## A target transverse speed of sound among crystals that contain oxygen

We search 11 crystals that contain oxygen for a transverse speed of sound of 3.4 km/s, within 0.1 km/s. Candidates are calculated one by one with SevenNet-l3i5+D3(BJ) in SevenNet.

The volume per atom of every candidate is known from earlier calculations. The table lists them.

| candidate | volume per atom (Å³) |
|---|---|
| ZnGaTlO4 (R3m) | 12.57 |
| LaSc2AlO6 (R3) | 11.56 |
| KZr2AlO6 (Pmmm) | 14.67 |
| Ca4BiAsO (Cmcm) | 24.31 |
| Sc2AsPO8 (I-4m2) | 11.20 |
| Y2ScInO6 (R3) | 13.37 |
| HfZn2GeO6 (R3) | 10.67 |
| ScAlO3 (R32) | 10.14 |
| HfO2 (Pca2_1) | 11.09 |
| Mg3CdO4 (P-43m) | 13.04 |
| Y2HfTiO7 (Imma) | 12.41 |

A guide for crystals that contain oxygen: when the volume per atom is larger, the transverse speed of sound is mostly lower. Earlier results show this.

The first calculation, for Sc2AsPO8, gives a transverse speed of sound of 4.3 km/s. The value is too high. Next comes KZr2AlO6, whose volume per atom is larger, at 14.67 Å³. It gives 3.1 km/s. A linear estimate from the last two points gives a volume per atom of about 13.80 Å³. Of those left, Y2ScInO6 comes nearest, with 13.37 Å³. It gives 3.4 km/s. Y2ScInO6 meets the target with 3.4 km/s, after three runs.